The search looked for a Young's modulus of 150.31 GPa, within 3.00 GPa, among 14 crystals that contain nickel. Each candidate was calculated in turn in LAMMPS at the EAM level.

The volume per atom of each candidate, known from earlier calculations, was as follows.

\begin{tabular}{lrr}
\hline
candidate & structure & volume per atom (Å³) \\
\hline
Fe8CoNi3 & P-3m1 & 11.4 \\
Co3Ni2Pd5 & P3m1 & 13.2 \\
Fe2CoNi2 & I4mm & 11.2 \\
Fe3Ni4Pd2Pt3 & Pmm2 & 12.6 \\
Fe2Ni2Pd3Pt & Pmm2 & 13.1 \\
NiAg & P3m1 & 14.5 \\
CoNi2Pd & P2/m & 12.1 \\
Ni2CuAu5 & P2/m & 15.1 \\
Fe2Co3Ni2Pt7 & P4mm & 12.8 \\
Fe2Co2Ni3Pt & I4mm & 11.4 \\
AlNi & P4/mmm & 11.4 \\
FeCo2Ni5 & Pm & 11.0 \\
Ni8Pd3Pt & C2/m & 12.2 \\
NiCu2Ag & I-4m2 & 13.3 \\
\hline
\end{tabular}

The choice of candidates followed earlier results for crystals that contain nickel, in which a larger volume per atom mostly came with a lower Young's modulus. The calculation for NiAg, the starting candidate, gave 101.17 GPa. Since the value fell short of the target, the next candidate was Fe2Co3Ni2Pt7, with a smaller volume per atom of 12.8 Å³. Its result was 166.31 GPa. Taking a linear estimate through the two latest results, the target corresponded to a volume per atom of about 13.2 Å³. Co3Ni2Pd5 came nearest with 13.2 Å³ and gave 145.19 GPa. A linear estimate from the last two results placed the target near a volume per atom of 13.1 Å³. The closest candidate left was Fe2Ni2Pd3Pt, with 13.1 Å³, which gave 147.51 GPa. The crystal therefore met the requirement, and the search stopped here.